### Which of the aluminium-doped crystals meets a target maximum gap near the Fermi level

Among 10 aluminium-doped crystals, which one reaches a maximum gap near the Fermi level of 4.818 eV, within 0.200 eV? Calculations with PBEsol in Quantum ESPRESSO go through them one at a time. Earlier calculations already give the change in volume per atom of each candidate:

```
candidate   crystal structure                                                             defect  change in volume (%)
Y2Si2O7                  C2/m                                         Al-doped, cell of 33 atoms                   1.6
Na2MgZnAs2              P-4m2  Al-doped, −2% biaxial strain in the (001) plane, cell of 24 atoms                   1.0
Ge3N4                   I-43d                                         Al-doped, cell of 28 atoms                   0.3
ZnSiO3                    R32                                         Al-doped, cell of 40 atoms                   0.7
Si3SnO8                  Pmmm                                         Al-doped, cell of 36 atoms                   1.2
HfSiO4                  F-43m                                         Al-doped, cell of 24 atoms                   2.7
Si2Ge3SnN8               Imm2                                         Al-doped, cell of 28 atoms                   1.1
GeO2                 P4_2/mnm                                         Al-doped, cell of 24 atoms                  −0.2
In2CdO4                spinel                                         Al-doped, cell of 28 atoms                  −2.3
MgZn7O8                  P3m1                                         Al-doped, cell of 48 atoms                   0.0
```

For aluminium-doped crystals, earlier data suggest the change in volume per atom and the maximum gap near the Fermi level mostly rise together: a larger change in volume per atom usually means a larger maximum gap near the Fermi level. This steers the search.

1. The first candidate is Al-doped ZnSiO3, with a maximum gap near the Fermi level of 3.312 eV.
2. The result is below the target. Moving to a larger change in volume per atom, we try Al-doped HfSiO4 (2.7 %), which gives 4.688 eV.

This crystal fits the target, and the search ends here.